The question here is at which pressure the lattice parameter a of Si3C (P-4m2) reaches 3.32 Å, within 0.01 Å. We answer it with LDA calculations in SIESTA. Keep in mind that calculations can be run only at 0, 3, 6 and 9 GPa, so the answer has to be one of these settings.

The first run, at 6 GPa, gives 3.35 Å. The result so far is too high, and pressure usually shortens the lattice parameters. On that basis the search continues with 9 GPa, which returns 3.32 Å. That is close enough to the target of 3.32 Å, and the search stops after two runs.